For 10 crystals of space group R32 that contain oxygen, the band gap is computed one by one with HSE06@PBE using GPAW 26.7.0, until a value of 5.232 eV within 0.200 eV is found. The crystal structures were relaxed beforehand with PBEsol.

Each candidate is listed with its mean atomic mass, which is known beforehand.

\begin{tabular}{lr}
\hline
candidate & mean atomic mass (u) \\
\hline
KLiBi2O6 & 56.00 \\
SnPbO3 & 74.78 \\
SiO2 & 20.03 \\
KTa2AgO6 & 60.49 \\
NaLiBi2O6 & 54.39 \\
CaHfAl2O6 & 36.85 \\
LuAl2BO6 & 33.57 \\
SrHfAl2O6 & 41.61 \\
YAl2InO6 & 35.37 \\
BaHfAl2O6 & 46.58 \\
\hline
\end{tabular}

For crystals of space group R32 that contain oxygen, a smaller band gap has mostly been found together with a higher mean atomic mass in earlier results, and candidates are chosen on this basis.

Starting with YAl2InO6, the result is 3.951 eV.

Since the result is too low, a lower mean atomic mass is required. The candidate SiO2 (20.03 u) gives 7.435 eV.

A straight line through the last two results puts the target at a mean atomic mass of about 29.73 u. Of the remaining candidates, LuAl2BO6 comes nearest (33.57 u) and gives 5.118 eV.

The target, 5.232 eV, is met by this crystal, which is therefore the one sought.